The volume per atom of TiSn3Se4S4 (C2/m) should come to 23.58 Å³, within 0.02 Å³. I searched for the strain along [001] under uniaxial stress that does this, using PBEsol in GPAW. The calculations can only be done at -2.4, -1.2, 0, +1.2 and +2.4 %, so those are the values to pick from.

The starting point was 0 %, which gave 23.79 Å³.

We are too high at this point. It is known that stretching a crystal usually gives it more volume. That points to -1.2 %, which gives 23.67 Å³.

From the last two runs, a linear estimate gives roughly -2.1 %. So I ran -2.4 %, the nearest setting. That gave 23.57 Å³.

This lies within the tolerance of the target. The search took three runs.